Search over biaxial strain in the (001) plane for the band gap of LiInO2 (I4_1/amd)

This section finds, by HSE06@PBE calculations in GPAW, the biaxial strain in the (001) plane at which the band gap of LiInO2 (I4_1/amd) comes within 0.01 eV of 3.34 eV. Structures: relaxed with PBEsol prior to the calculations reported here. Calculations are available only at -1, 0, +1 and +2 %.

An initial calculation at 0 % gives 3.31 eV. The value falls short of the target. One run does not show which way to go, so the next is at -1 %, giving 3.29 eV. The last step moved the value away from the target. The next run is therefore on the other side, at +2 %, and gives 3.38 eV. By a linear estimate from the two latest runs, the target lies at about +0.7 %. The run is made at +1 %, the nearest possible setting, and gives 3.34 eV. The deviation from the target 3.34 eV is within the tolerance, so the search stops here.